Using LDA in the unnamed plane-wave code, I looked for the pressure that brings the volume per atom of GaP (zinc blende) to 19.42 Å³, to within 0.08 Å³. Keep in mind that we can run it at 0, 0.9, 2.1, 9, 15, 22.5 and 30 GPa, and at no other setting.

I started at 9 GPa, which gave 18.03 Å³. Up to now the value is too low. It is known that pressure lowers the volume per atom. Following that, the search moves on to 0 GPa, where the result is 19.59 Å³.

Drawing a straight line through the last two results puts the target at roughly 0.98 GPa. The closest setting I could use was 0.9 GPa, and it gave 19.40 Å³. That meets the target within the tolerance, so there was no need to go further. In all, the search used three runs.